Among 12 crystals of space group P1, a crystal is sought whose band gap equals 1.937 eV, within 0.100 eV. Each candidate is calculated in turn with r2SCAN in GPAW. The calculations start from structures previously relaxed with PBEsol.

For all candidates, the mean atomic mass is known already, as listed here.

```
candidate     mean atomic mass (u)
TiSi2GeN4O2                   26.5
SiSnSe2S2                     61.5
Si2AsP3O14                    22.4
AlGa6InAs4P4                  61.5
Ge2SnPbSe2S2                  86.7
YScTa2O8                      52.0
SiSn3Se4S4                    69.0
Sc2TaNbO8                     41.0
Si3SnSe4S4                    53.9
Al4GaAs2P3                    42.0
GeSnSeS3                      61.1
SiSeS                         46.4
```

Among crystals of space group P1, a higher mean atomic mass has mostly gone with a smaller band gap in earlier results. The choice of candidate follows this.

Calculation begins with GeSnSeS3, which gives 2.204 eV. A higher mean atomic mass is needed after this high result, and SiSnSe2S2, at 61.5 u, is calculated next, giving 2.066 eV. Since the result exceeds the target, the next candidate is SiSn3Se4S4, with a higher mean atomic mass of 69.0 u. Its result is 2.007 eV. With this value inside the tolerance, the search is complete after three runs.